### Target shear modulus among crystals that contain tantalum

Here I try to find, out of 14 crystals that contain tantalum, one whose shear modulus is 64 GPa within 6 GPa. Each candidate is calculated separately with PET-OMat-S in UPET.

For each candidate, the formation energy is available from earlier calculations:

```
candidate	structure	formation energy (eV/atom)
Ta2Ga3	P4/m	-0.14
ZrTaCoSi2	I-4m2	-0.48
Zr5TaSi2C4	P-3m1	-0.83
Ta4CN	P312	-0.80
TiTa2Nb3C6	Pm	-0.65
Ta3Nb3C2N4	Pmm2	-0.91
TiTa2VGe4	P2/m	-0.06
TaNiGe	P6_3mc	-0.34
TaAlRu2	Heusler	-0.72
TaNb3P4	Pmm2	-0.98
TaVN2	Imm2	-1.21
Ta3CrCN3	Pm	-0.85
HfTaSi2	Pmmm	-0.32
TaRuN2	P-3m1	-0.31
```

For crystals that contain tantalum, a higher formation energy has mostly gone with a lower shear modulus in earlier results, and this guided my choice.

Starting with TiTa2Nb3C6, I obtain a shear modulus of 169 GPa. Too high, so next comes TiTa2VGe4 with a higher formation energy of -0.06 eV/atom, giving 41 GPa. A straight line through the last two results puts the target at a formation energy of about -0.17 eV/atom. Of the remaining candidates, Ta2Ga3 comes nearest (-0.14 eV/atom), and it gives 60 GPa. This crystal meets the target of 64 GPa, which ends the search.